### Tuning the band gap of HfO2 (P4_2/nmc) by biaxial strain in the (001) plane

For HfO2 (P4_2/nmc), the question is which biaxial strain in the (001) plane gives a band gap of 4.4 eV within 0.1 eV. Each run is an optB88-vdW calculation in CP2K 2026.2. The entries for this crystal cover 0, +1, +2 and +3 % and no other settings.

A first calculation at 0 % yields 4.9 eV. Because the first run, at the end of the range, gave too high a value, all remaining candidates lie on one side. The next is +2 %, with a result of 4.4 eV. The result meets the target of 4.4 eV within the tolerance. The search is complete.